Here is how I looked for the pressure that brings the density of GaInCu2S4 (I-42m) to 4.69 g/cm³, within 0.01 g/cm³. All runs used r2SCAN in VASP 6.6.1. Runs are possible at 0, 1.5, 3, 4.5 and 6 GPa and at no setting in between.

First I tried 4.5 GPa and got 4.84 g/cm³. With the current value too high, and given that pressure raises the density, the sensible next step was 3 GPa. It produced 4.77 g/cm³. A linear estimate from the last two runs gives about 1.3 GPa. Running at 1.5 GPa, the nearest setting available, gave 4.69 g/cm³. This lands close enough to the target of 4.69 g/cm³, and the search ended after three runs.